**Formation energy among crystals that contain strontium**

Calculations with PBEsol in the unnamed code, done one candidate at a time, are used to find which of 10 crystals that contain strontium has a formation energy of -2.55 eV/atom within 0.10 eV/atom. Below, the mean nearest-neighbour distance of each candidate is given as found in earlier calculations.

```
candidate	mean nearest-neighbour distance (Å)
SrCd2Ag (P4/mmm)	3.0419
SrEu (Cmmm)	3.8762
Ba2SrTi3O9 (P-3m1)	2.1326
BaSrZn2O4 (Amm2)	2.1354
SrCaPt3O8 (R3m)	2.0712
SrHf2PbO6 (P4/mmm)	2.2215
Sr2Nb2O7 (C2/m)	1.9611
Ba2SrPb3O9 (Pm)	2.2597
SrTa2SnO6 (P4/mmm)	2.1703
SrAlGe (P-6m2)	2.7828
```

For crystals that contain strontium, earlier results show that the formation energy is mostly higher where the mean nearest-neighbour distance is larger. This rule guides which candidate comes next. For SrCd2Ag, the first candidate, the calculation gives -0.16 eV/atom. With the result too high, Sr2Nb2O7 is chosen for its smaller mean nearest-neighbour distance of 1.9611 Å. It returns -2.94 eV/atom. A straight line through the last two results puts the target at a mean nearest-neighbour distance of about 2.1127 Å. Of the remaining candidates, Ba2SrTi3O9 comes nearest (2.1326 Å) and gives -3.23 eV/atom. With Ba2SrTi3O9, the result moves the wrong way, which shows that mean nearest-neighbour distance alone does not decide the outcome. Since the result falls short of the target, Ba2SrPb3O9 follows, its mean nearest-neighbour distance being larger at 2.2597 Å. The result is -1.73 eV/atom. Linear estimate: a mean nearest-neighbour distance near 2.1902 Å. The closest remaining candidate is SrTa2SnO6, at 2.1703 Å, with a result of -2.49 eV/atom. Here the crystal that was looked for is found, and no further candidates are needed.